**Setting the density of Fe3NiP2 (Pmn2_1) by adjusting the share of P replaced by As**

Using PBEsol as run in VASP 6.6.1, calculations are performed for Fe3NiP2 (Pmn2_1) at several values of the share of P replaced by As until its density lies within 0.06 g/cm³ of 8.45 g/cm³. Runs can be carried out only at 0, 25, 50, 75 and 100 %, so the answer has to be found among these settings.

The initial run is made at 50 % and gives 8.16 g/cm³. This is too low, and a single run does not show which way the setting should move, so a second run is made at 25 %. It gives 7.86 g/cm³. The last two runs define a straight line that crosses the target at about 74 %. Of the available settings, 75 % is closest, and it yields 8.46 g/cm³. This run, at 75 %, reaches the target with 8.46 g/cm³, and the search concludes after three runs.